Search among crystals that contain cadmium for a target Young's modulus

This section looks for a Young's modulus of 60.2 GPa among 9 crystals that contain cadmium, with a tolerance of 1.0 GPa. Calculations use PBE in Quantum ESPRESSO and are done one by one. The table below lists the formation energy of each candidate from earlier calculations.

```json
[
  {"candidate": "CdTe", "structure": "wurtzite", "formation energy (eV/atom)": -0.4481},
  {"candidate": "LiCd3", "structure": "Cu3Au type", "formation energy (eV/atom)": -0.1582},
  {"candidate": "ZnCd2TeSe2", "structure": "P3m1", "formation energy (eV/atom)": -0.5713},
  {"candidate": "Zn3CdSe4", "structure": "P-43m", "formation energy (eV/atom)": -0.6707},
  {"candidate": "Al2CdTe4", "structure": "spinel", "formation energy (eV/atom)": -0.3884},
  {"candidate": "Cd2TeSe", "structure": "P3m1", "formation energy (eV/atom)": -0.5152},
  {"candidate": "MgIn4CdO8", "structure": "F-43m", "formation energy (eV/atom)": -1.6061},
  {"candidate": "MgZnCdS3", "structure": "P3m1", "formation energy (eV/atom)": -0.9413},
  {"candidate": "MgZnCd2Se2S2", "structure": "Fmm2", "formation energy (eV/atom)": -0.8240}
]
```

Among crystals that contain cadmium, earlier results link a higher formation energy to a lower Young's modulus in most cases. We use this to choose.

1. The first candidate is MgIn4CdO8. Its Young's modulus comes out at 132.5 GPa.
2. The result exceeds the target. We move to ZnCd2TeSe2, with a higher formation energy of -0.5713 eV/atom, and get 45.6 GPa.
3. A linear estimate from the last two results gives a formation energy of about -0.7452 eV/atom. The closest remaining candidate is Zn3CdSe4 (-0.6707 eV/atom), which gives 60.6 GPa.

This meets the target of 60.2 GPa. The search ends here.